**Selecting from crystals of two elements by density**

Which of 13 crystals of two elements has a density of 8.465 g/cm³, within 0.600 g/cm³? We calculate the density with PBE in CP2K 2026.2, one candidate at a time. For every candidate, the mean atomic mass is known in advance:

| candidate | structure | mean atomic mass (u) |
|---|---|---|
| CaBi2 | Cmcm | 152.68 |
| Al3Ag | P4/mmm | 47.20 |
| TiGa3 | I4/mmm | 64.26 |
| MoS3 | ReO3 type | 48.03 |
| TaW5 | Cmmm | 183.36 |
| TiH2 | I4/mmm | 16.63 |
| TaS4 | P4/mcc | 61.84 |
| Li2Pt | P6/mmm | 69.65 |
| NiSi2 | I4/mmm | 38.29 |
| TaW | Imma | 182.39 |
| La5Sn3 | P6_3/mcm | 131.33 |
| NbGe2 | Cmcm | 79.39 |
| ZrSe2 | P2_1/c | 83.06 |

Earlier results for crystals of two elements show a trend: the mean atomic masses and densities mostly rise together. This trend steers the choice of the next candidate. We start with NbGe2. Its density comes out as 7.669 g/cm³. Since the value is too low, we choose ZrSe2, whose mean atomic mass is higher at 83.06 u. Its result is 5.725 g/cm³. The rule of thumb fails for ZrSe2, whose result lies further from the target. Other factors than the mean atomic mass matter too. Since the value is too low, we choose La5Sn3, whose mean atomic mass is higher at 131.33 u. Its result is 6.205 g/cm³. The result stays under the target. The next candidate, CaBi2, has a higher mean atomic mass (152.68 u) and gives 8.014 g/cm³. That is within the tolerance, so this crystal is the one sought. The search stops here.